Setting the band gap of HfGeSn2O8 (Cmm2) by adjusting the strain along [100] under uniaxial stress

The target is a band gap of 2.189 eV for HfGeSn2O8 (Cmm2), with a tolerance of 0.020 eV, and the setting to be varied is the strain along [100] under uniaxial stress. The calculations are done with LDA in GPAW. Only the settings -3, -1.5, 0, +1.5 and +3 % are available for the runs.

As a starting point, a run at 0 % yields 1.971 eV. This is too low, and a single run does not show which way the setting should move, so a second run is made at +3 %. It gives 1.762 eV. A straight line through the last two results reaches the target at about -3.1 %. The nearest available setting is -3 %, which gives 2.192 eV. This is within the tolerance, and the search ends here after three runs.